For Zn2GeSnO6 (R3), the density depends on the biaxial strain in the (0001) plane. This search finds the biaxial strain in the (0001) plane that gives a density of 6.742 g/cm³, within 0.020 g/cm³. The calculations are done with LDA in GPAW. Calculations are restricted to the settings -2.4, -1.2, 0, +1.2 and +2.4 %.

At 0 %, the first run gives 6.778 g/cm³. The value so far is too high. Since stretching a crystal usually lowers its density, the next setting is taken from the side this points to. That setting is +1.2 %. It gives 6.688 g/cm³. The search ends without a match. The settings 0 % and +1.2 % are adjacent, and their results bracket the target of 6.742 g/cm³. Neither is close enough. The nearest result is 6.778 g/cm³, from 0 %. Interpolating linearly between them gives about +0.5 %.